### Finding the share of Ge replaced by Si at which Ge2SnN4 (Pm) reaches a target density

This search targets a density of 4.529 g/cm³ (within 0.050 g/cm³) for Ge2SnN4 (Pm) by varying the share of Ge replaced by Si. All runs use PBEsol in GPAW. The settings available to me were 0, 25, 50, 75 and 100 %, and I have no results in between.

I start at 0 % and obtain 5.576 g/cm³.
My first result, obtained at one limit of the settings, exceeded the target. With only one direction left to explore, I ran 50 % next and obtained 5.045 g/cm³.
A linear estimate from the last two points gives about 99 %. I therefore run at 100 %, the nearest available setting, and get 4.540 g/cm³.
This matches the target of 4.529 g/cm³ within the tolerance, so I stopped the search after three runs.